For Na2Te (antifluorite), the strain along [110] under uniaxial stress is sought at which the uniaxial stress comes to 0.5 GPa, with a tolerance of 0.1 GPa. The runs are rev-vdW-DF2 calculations performed in VASP. Only the settings -1.6, -0.8, +0.8 and +1.6 % are accessible to the calculations.

The first run, at −1.6 %, gives −0.5 GPa. The current value is too low. It is known that more stretching needs more tensile stress. The search therefore moves to +0.8 %, which yields 0.2 GPa.

A straight line through the last two runs reaches the target at about +1.83 %. The nearest available setting, +1.6 %, gives 0.5 GPa. Since this is within the tolerance, the search terminates here, having required three runs.

For reference, the runs described above are tabulated below in the sequence in which they were carried out.

| strain (%) | uniaxial stress (GPa) |
|---|---|
| −1.6 | −0.5 |
| 0.8 | 0.2 |
| 1.6 | 0.5 |